## Search among crystals that contain yttrium for a specified band gap

For a set of 12 crystals that contain yttrium, a candidate with a band gap of 4.46 eV, within 0.20 eV, was sought. The calculations were performed with GPAW and r2SCAN, one candidate at a time.

The formation energy of each candidate, as known from earlier calculations, is listed in the following table.

| candidate | formation energy (eV/atom) |
|---|---|
| YSc5N6 (Pmmm) | -2.1191 |
| Y2H2C (I-4m2) | -0.3409 |
| YInN2 (P-3m1) | -0.9453 |
| Y3ScS4 (Pm-3m) | -2.2482 |
| YTaO4 (P2/c) | -3.5692 |
| YClO (P4/nmm) | -3.4500 |
| YAlO3 (P6_3/mmc) | -3.5284 |
| Y2WO6 (Cmce) | -3.1856 |
| YAs (CsCl type) | -1.2558 |
| Y2Zn17 (R-3m) | -0.2795 |
| Y3BiCl12 (Im-3m) | -2.1858 |
| YInAu2 (Heusler) | -0.8034 |

Among crystals that contain yttrium, a higher formation energy has been found in earlier results to go mostly with a smaller band gap, and the selection was guided accordingly.

For Y2H2C, the first candidate, the band gap was calculated as 0.59 eV.

This result is too low, so a crystal with a lower formation energy was chosen next: Y3ScS4, whose formation energy is -2.2482 eV/atom. It gave 0.00 eV.

The result for Y3ScS4 moved away from the target, contrary to the rule of thumb, which indicates that the formation energy is not the only factor. The search was nevertheless continued. A crystal with a lower formation energy was required, since the result was too low. For YTaO4, with -3.5692 eV/atom, the calculation yielded 4.54 eV.

Agreement within the tolerance was thereby obtained, and the search among the crystals was ended after three runs.